At which biaxial strain in the (001) plane does the minimum direct gap of CaLa2S4 (I-42d) come to 2.16 eV, within 0.02 eV? We answer this with PBEsol runs in the unnamed code. We can run the calculations only at -2, -1, 0, +1 and +2 %.

The run at -2 % gives 1.85 eV. The value from the first run, at an end of the range, is too low. The search therefore continues on the remaining side with 0 %, and the result is 2.03 eV. A straight line through the last two runs reaches the target at about +1.4 %. The nearest available setting is +1 %, and it gives 2.11 eV. From the last two runs a straight line gives roughly +1.6 %. We take +2 % as the nearest setting. Result: 2.17 eV. That is within the tolerance. The search takes four runs in total.

Here are the runs from this entry, in the order they ran.

| strain (%) | minimum direct gap (eV) |
|---|---|
| -2 | 1.85 |
| 0 | 2.03 |
| 1 | 2.11 |
| 2 | 2.17 |